One of 10 crystals that contain zinc is to be found whose minimum direct gap is 2.2 eV, to within 0.1 eV. optB86b-vdW calculations in VASP 6.6.1 treat one candidate at a time. The geometries come from a prior relaxation with PBE. The mean atomic mass of each candidate is already known:

```
candidate   structure  mean atomic mass (u)
HfZn2GeO6          R3                    48
ZnCdSeS          Pmm2                    72
HfZn2SnO6          R3                    52
Zn3TeS2          P3m1                    65
ZnBeO2           P3m1                    27
HfZn2PbO6          R3                    61
HfZn2SiO6          R3                    43
ZnGeP2          I-42d                    50
ZnCdPb6Se8       P2/m                   128
ZnS            P6_3mc                    49
```

For crystals that contain zinc, a higher mean atomic mass has mostly gone with a smaller minimum direct gap in earlier results, and the choice follows this.

Starting with ZnGeP2, the calculation gives 1.2 eV. The result is below the target. A lower mean atomic mass is needed, so ZnBeO2 (27 u) comes next and gives 2.2 eV. The search is over: this is the crystal sought. Total: two runs.